A search of crystals of space group Cmmm that contain oxygen for a given minimum direct gap

The task is to find, among 8 crystals of space group Cmmm that contain oxygen, one with a minimum direct gap of 1.1 eV, within 0.1 eV. Candidates are calculated one by one with vdW-DF in SIESTA. The following table gives the mean atomic mass, known in advance, for all candidates:

| candidate | mean atomic mass (u) |
|---|---|
| Ba2SrZrTi2O9 | 46.2 |
| Ba2SrTi2SnO9 | 48.0 |
| HfSnO4 | 60.2 |
| HfSiO4 | 45.1 |
| Ta2O5 | 63.1 |
| TiSiO4 | 23.3 |
| ZrTiO4 | 33.8 |
| Ba2SrHfTi2O9 | 52.0 |

The choice is guided by earlier results. For crystals of space group Cmmm that contain oxygen, a higher mean atomic mass mostly means a larger minimum direct gap. We start with ZrTiO4, which gives 2.1 eV. Too high. Next comes TiSiO4, whose mean atomic mass is lower at 23.3 u. Its result is 1.1 eV. This crystal meets the target. No further candidates are needed.